The target is a volume per atom of 13.944 Å³ for Ba2TiSnO6 (P4/mmm), with a tolerance of 0.010 Å³. The setting varied is strain along [001] under uniaxial stress, and each point is calculated with PET-OMat-S in UPET. Runs are restricted to -0.75, 0, +0.75 and +1.5 %, with no intermediate settings possible.

A first calculation at 0 % returns 13.914 Å³. The current value is too low. It is known that stretching a crystal usually gives it more volume. Accordingly, +0.75 % comes next and yields 13.962 Å³. The search ends without a match. The results at 0 % and +0.75 %, which are neighbours among the available settings, bracket 13.944 Å³, yet both fall outside the tolerance. +0.75 % comes closest, at 13.962 Å³. Linear interpolation puts the target near +0.47 %.